At what share of In replaced by Sc does In2FeS4 (spinel) get a formation energy of -0.655 eV/atom, within 0.050 eV/atom? Calculations with MACE-MPA-0 in MACE answer that. Runs were only possible at 0, 25, 50, 75 and 100 %, so the answer is limited to those points.

The first run, at 0 %, gives -0.453 eV/atom.

With the first run at the end of the range already too high, the search could only move one way. Running 25 % gave -0.671 eV/atom.

With that, the target is met within tolerance and no further runs are needed.

By interpolation between the runs, the setting for exactly -0.655 eV/atom is near 23.2 %.